We want to find the biaxial strain in the (110) plane at which AlFe (CsCl type) has a mean nearest-neighbour distance of 2.4660 Å, allowing 0.0050 Å either way. Each run is a calculation with MACE-MPA-0 in MACE. Runs are available at -2, -1, 0, +1 and +2 % and at no other settings.

Our starting point is +1 %, which gives 2.4764 Å. The result is too high, and stretching a crystal usually moves its atoms apart. Following that, we choose -1 % for the next run and obtain 2.4500 Å. A straight line through the last two runs reaches the target at about +0.2 %. The nearest available setting is 0 %, which gives 2.4747 Å. None of the available settings gives a result within the tolerance. The target of 2.4660 Å falls between the results for -1 % and 0 %, which are neighbours. The closest is 0 %, with 2.4747 Å. Linear interpolation between the two results suggests the target would be met at about -0.4 %.